We want the biaxial strain in the (0001) plane that brings the volume per atom of HfSn2 (P6_222) to 22.690 Å³, to within 0.070 Å³. Calculations with PBEsol in the unnamed plane-wave code are used to find it. The workflow can run calculations only at -1.2, 0, +1.2 and +2.4 %.

We start at +1.2 % and obtain 22.246 Å³. So far the result is too low, and stretching a crystal usually gives it more volume. The search therefore moves to +2.4 %, on the side that corrects this, and obtains 22.692 Å³. With that, the target is reached within the tolerance and the workflow stops.